For LiAl (Fd-3m), the question is which biaxial strain in the (111) plane gives a density of 1.761 g/cm³, to within 0.006 g/cm³. It is answered with PBE calculations in GPAW 26.7.0. Runs can be performed only at -2, -1, 0, +1 and +2 %.

A first run at 0 % yields 1.746 g/cm³. -2 % is chosen next because the value is too low and stretching a crystal usually lowers its density. It gives 1.810 g/cm³.

With the target bracketed by -2 % and 0 %, the next run is at -1 %, which gives 1.778 g/cm³. Between -1 % and 0 % the result crosses 1.761 g/cm³, but no available setting gets close enough. The nearer of the two is 0 % (1.746 g/cm³). A straight-line estimate places the target at about -0.5 %.